Problem: at which biaxial strain in the (010) plane does the minimum direct gap of MgSiO3 (P2_1/c) reach 5.561 eV, to within 0.010 eV? This is answered by calculations with r2SCAN in VASP. The runs are restricted to -1.6, -0.8, 0, +0.8 and +1.6 %, and no other settings are available.

Run 1 at +1.6 %: 5.499 eV. Since the first run was already at an end of the range and came out too low, all remaining settings lie on one side. +0.8 % is next and gives 5.561 eV. That is close enough to the target, so we stop here.